## Biaxial strain in the (0001) plane as a control on the mean nearest-neighbour distance of HfSiC2 (R3m)

To determine the biaxial strain in the (0001) plane that gives HfSiC2 (R3m) a mean nearest-neighbour distance of 1.9801 Å (within 0.0010 Å), I performed calculations with r2SCAN in VASP 6.6.1. Calculations are available only at the following settings: -2.4, -1.2, 0, +1.2 and +2.4 %.

The run at 0 %, with which I began, gives 1.9652 Å. The value so far is too low. Since stretching a crystal usually moves its atoms apart, I move to +2.4 %, which gives 1.9794 Å. With this result inside the tolerance, no further runs are needed. The search took two runs.